**Search among crystals of space group Pm that contain tellurium for a set bulk modulus**

Goal: among 9 crystals of space group Pm that contain tellurium, find one with a bulk modulus of 24.00 GPa (tolerance 1.00 GPa). Each candidate is calculated separately in VASP at the PBE+D3(BJ) level. Each candidate already has a calculated formation energy. These are:

| candidate | formation energy (eV/atom) |
|---|---|
| GaIn3TeSe3 | -0.416 |
| Sc2InBiTe6 | -0.694 |
| In4Te2SeS | -0.371 |
| Ga4Te2SeS | -0.447 |
| Al4Te2SeS | -0.507 |
| Mo4TeSe7 | -0.620 |
| GaIn3Te4 | -0.267 |
| W3MoTe2S6 | -0.721 |
| Sb4TeSe3S2 | -0.271 |

Choice of candidate uses a trend from earlier results: among crystals of space group Pm that contain tellurium, those with a higher formation energy mostly have a lower bulk modulus.

The first calculation, for GaIn3TeSe3, gives 26.76 GPa. To bring the value down, In4Te2SeS is chosen (formation energy -0.371 eV/atom, higher). Result: 25.03 GPa. The result is above target. Next comes Sb4TeSe3S2, whose formation energy is higher at -0.271 eV/atom, and it gives 36.86 GPa. Sb4TeSe3S2 does not fit the trend and moves the value away from the target. The formation energy cannot be the whole story. Since the value is too high, a crystal with a higher formation energy is chosen next. This is GaIn3Te4, with -0.267 eV/atom, and it gives 24.52 GPa. Match found. The search ends with this crystal.